Calculations with PBEsol in VASP 6.6.1, done one candidate at a time, are used to find which of 11 crystals that contain strontium has a formation energy of −3.10 eV/atom within 0.10 eV/atom. Below, the volume per atom of each candidate is given as found in earlier calculations.

```
candidate,structure,volume per atom (Å³)
Sr4Cl7F,P-43m,26.261
Ba2SrRuS6,R-3,24.929
SrVO3,cubic perovskite,11.114
Sr2HfTiN4,C2/m,13.266
SrTi2B2O7,R32,15.623
SrIn3,Cu3Au type,27.071
SrHfZnCd3Sb4,Pm,25.489
Ba3SrTaNbSe9,P3m1,30.493
SrPtSi3,I4mm,18.193
Sr4Ti2TaNbO12,I4/mmm,12.465
Sr3PbO4,Pm-3m,16.991
```

The choice is guided by earlier results for crystals that contain strontium: those with a larger volume per atom mostly have a higher formation energy.

The first candidate is Sr3PbO4, with a formation energy of −2.41 eV/atom.

Too high a value calls for a smaller volume per atom. The candidate Sr4Ti2TaNbO12, with 12.465 Å³, is calculated next and gives −3.16 eV/atom.

With this result, the crystal sought has been found, and the search stops after two runs.